### How the pressure controls the density of KF (rock salt)

Using PBEsol in Quantum ESPRESSO 7.5, we look for the pressure that brings the density of KF (rock salt) to 2.600 g/cm³, within 0.030 g/cm³. What we have to work with is a fixed set of settings, namely 0, 2.5, 5, 7.5 and 10 GPa.

Beginning at 2.5 GPa, the result is 2.757 g/cm³. What we have so far is too high. Physics helps here: pressure raises the density. Following that, the next setting is 0 GPa, and it gives 2.582 g/cm³. That result is within the tolerance, and the search ends. Exactly 2.600 g/cm³ would come at about 0.26 GPa, interpolating between the runs.